The task is to find the strain along [0001] under uniaxial stress that puts the mean nearest-neighbour distance of Si7Sn (P3m1) at 2.447 Å, with a tolerance of 0.001 Å. We calculate with GFN1-xTB, using tblite 0.8.0. The available settings are 0, +1.2, +2.4 and +3.6 %. There are no runs at any other setting.

Starting point: +2.4 %, which gives 2.443 Å. We know that stretching a crystal usually moves its atoms apart. With the current value too low, that points to +3.6 %, and the run there gives 2.447 Å. This lies within the tolerance of the target, and the search is done.